### Determination of the share of Te replaced by S at which WMoTe4 (single layer) attains a prescribed lattice parameter b

The task is to find the share of Te replaced by S at which the lattice parameter b of WMoTe4 (single layer) reaches 5.7048 Å, within 0.0300 Å. This is answered by calculations with PBE in Quantum ESPRESSO. A run may be performed at each of the settings 0, 25, 50, 75 and 100 %, but at no other setting.

Starting at 75 %, the calculation gives 5.9762 Å. The result lies above the target, and one run alone does not indicate the direction of change. A second run at 25 % gives 6.3046 Å. The direction of the last step was wrong. The next run, at 100 % on the other side, gives 5.7229 Å. The target is thus met within the tolerance, and the search concludes after three runs.